Calculations with LDA in SIESTA are used to locate the strain along [11-20] under uniaxial stress at which the effective electron mass of Ca3P2 (P-3m1) reaches 0.454 mₑ to within 0.007 mₑ. Runs are limited to -2, -1, 0, +1 and +2 %, and no intermediate settings are available.

Starting at 0 %, we obtain 0.476 mₑ.

As the result is too high and the direction of change is not yet known, a second calculation follows at +1 %. It yields 0.453 mₑ.

The deviation from the target is now within the tolerance. In all, two runs were made.